Which of 15 crystals of four elements has a minimum direct gap of 4.956 eV, within 0.200 eV? We calculate the minimum direct gap with PBE0@PBE in GPAW 26.7.0, one candidate at a time. The crystal structures had been relaxed with r2SCAN before these calculations. Before starting, here is the mean atomic mass of every candidate:

```
candidate              mean atomic mass (u)
Mg2Zn3CdO6 (Cm)                        37.8
NaSn2BiO6 (P4mm)                       56.5
Cd6Te4SeS (P3)                        108.0
NaHf2BiO6 (P4/mmm)                     68.5
GaAgSeS (I2_12_12_1)                   72.2
HfSi3Ge2N8 (C2)                        37.1
Na2BiSbO6 (R3)                         47.3
Cd2HgTe2S (Imm2)                      118.8
Ba3CaNb2O9 (P6_3/mmc)                  52.1
La2YAl3O9 (P-3m1)                      39.4
SrCa3Zn2N4 (Amm2)                      39.5
Mg5Hg3SeS7 (P3m1)                      64.2
HfNbNO3 (P2_1)                         55.6
Zn3Pb3Te5Se (P3m1)                    127.9
Cs2LiLaF6 (Fm-3m)                      52.6
```

Among crystals of four elements, earlier results show the minimum direct gap mostly falling as the mean atomic mass rises: a higher mean atomic mass usually means a smaller minimum direct gap. This guides the search.

For Cs2LiLaF6, our first candidate, the calculation gives 10.275 eV. Too high. Next is Cd2HgTe2S, whose mean atomic mass is higher, at 118.8 u. Its result is 1.462 eV. The value is too low, so we choose GaAgSeS, which has a lower mean atomic mass of 72.2 u. The calculation gives 2.508 eV. Since we are below the target, we move to a lower mean atomic mass and try HfNbNO3, with a mean atomic mass of 55.6 u. This gives 4.914 eV. This lies within the tolerance of the target, so we have found our crystal.